Searching among films that contain nickel for a target density of states at the Fermi level

We screen 9 films that contain nickel for a density of states at the Fermi level of 0.683 states/eV per atom, allowing 0.020 states/eV per atom, with sequential PBE calculations in the unnamed code.

The following table collects the mean nearest-neighbour distance of each candidate as obtained in earlier calculations.

| candidate | crystal structure | film | mean nearest-neighbour distance (Å) |
|---|---|---|---|
| Ni2SiGe(001) | P2_1/m | 17.3 Å | 2.3127 |
| Ni2PdPtSi2Ge2(010) | – | 12 Å, Pd at the surface | 2.3788 |
| GaNi2As(100) | Pmn2_1 | 10.4 Å | 2.3432 |
| Ti2NiSn(100) | Ama2 | 9.1 Å | 2.5621 |
| NiPtSiGe(010) | Pmc2_1 | 17.9 Å | 2.3761 |
| AlNi2As(100) | Pmn2_1 | 10.6 Å | 2.3527 |
| NiRuGe2(100) | P2_1 | 9.5 Å | 2.4311 |
| Cr2NiTe4(001) | C2/m | 11.9 Å | 2.6173 |
| Ni2PtRuSi2Ge2(010) | – | 12 Å, Ru at the surface | 2.3525 |

The choice follows a trend from earlier results: among films that contain nickel, a larger mean nearest-neighbour distance mostly comes with a higher density of states at the Fermi level.

1. For Ti2NiSn(100), the first candidate, the calculation gives 1.071 states/eV per atom.
2. Since the result is too high, the next candidate has a smaller mean nearest-neighbour distance. Ni2PdPtSi2Ge2(010) (2.3788 Å) gives 0.511 states/eV per atom.
3. From a straight line through the two most recent results, the target corresponds to a mean nearest-neighbour distance of about 2.4351 Å. The closest remaining crystal is NiRuGe2(100) (2.4311 Å), with a result of 0.599 states/eV per atom.

The search does not yield a crystal. By the guiding rule and the computed results, a suitable crystal has a mean nearest-neighbour distance above 2.4311 Å and below 2.5621 Å. None of the candidates left untried meets this condition. The nearest value among the results belongs to NiRuGe2(100) and amounts to 0.599 states/eV per atom.